**The electron affinity of films with (11-20) faces: a search for a set value**

Which of 12 films with (11-20) faces has an electron affinity of 4.54 eV, within 0.07 eV? We calculate the electron affinity for one candidate at a time, with LDA in SIESTA. Earlier calculations give the band gap of each candidate. The table below lists them.

| candidate | crystal structure | film | band gap (eV) |
|---|---|---|---|
| CdHgSeS(11-20) | R3m | 8.5 Å | 1.152 |
| NaBiF4(11-20) | R-3m | 4.0 Å | 4.229 |
| AlGaPN(11-20) | P3m1 | 3.5 Å | 2.389 |
| MgPbTeSe(11-20) | R3m | 8.5 Å | 1.373 |
| LiNbO3(11-20) | R3c | 10.1 Å | 3.024 |
| GaInSb2(11-20) | P3m1 | 6.7 Å | 0.493 |
| ScInN2(11-20) | P3m1 | 5.3 Å | 0.946 |
| Zn2TeSe(11-20) | R3m | 4.1 Å | 2.651 |
| GaInSbAs(11-20) | R3m | 8.5 Å | 0.829 |
| SrCdF4(11-20) | R-3m | 4.0 Å | 4.544 |
| RbLiO(11-20) | P6_3/mmc | 5.1 Å | 1.263 |
| CaPbTeSe(11-20) | – | 9 Å, Se at the surface | 1.480 |

The band gap helps us here. In earlier results for films with (11-20) faces, crystals with a larger band gap mostly had a smaller electron affinity.

1. The search begins with GaInSbAs(11-20), which gives 4.03 eV.
2. This lies below the target. So we move to a smaller band gap. GaInSb2(11-20) has 0.493 eV and gives 4.50 eV.

This crystal meets the target of 4.54 eV. The search ends after two runs.